Finding the pressure that gives SnPbSeS (Amm2) a chosen density

We want the pressure at which SnPbSeS (Amm2) has a density of 6.536 g/cm³, within 0.050 g/cm³. To find it, runs are made with PET-OMat-S in UPET. The choice of settings is limited to 0, 2, 4 and 6 GPa, and no further values can be calculated.

The first run, at 4 GPa, gives 7.280 g/cm³. So far the result is too high. Given that pressure raises the density, the setting on the side indicated is 2 GPa, and it yields 6.973 g/cm³. A straight line through the last two runs reaches the target at about -0.8 GPa. The nearest available setting is 0 GPa, which gives 6.516 g/cm³. That meets the target: at 0 GPa the result is 6.516 g/cm³, found after three runs.

Below, the runs just described are listed in the order in which they took place.

```
pressure (GPa)  density (g/cm³)
4                         7.280
2                         6.973
0                         6.516
```